The aim is to find the biaxial strain in the (0001) plane at which the minimum optical phonon frequency of SrRu2O6 (P-31m) comes to 105.3 cm⁻¹, within 0.4 cm⁻¹. Calculations with r2SCAN in VASP are used for this. The runs are restricted to the settings -4.5, -3, -1.5 and 0 %. Intermediate values cannot be computed.

The search begins at 0 %, with a result of 104.5 cm⁻¹. The first value, obtained at the extreme setting, falls short of the target. Only one side is left open, and the next run, with -3 %, gives 107.8 cm⁻¹. The target lies between the results at -3 % and 0 %, so the next run is at -1.5 %, between the two. It gives 105.5 cm⁻¹. The target is 105.3 cm⁻¹, and this result falls within the tolerance. The search ends after three runs. For exactly 105.3 cm⁻¹, interpolation between the runs gives a setting of about -1.20 %.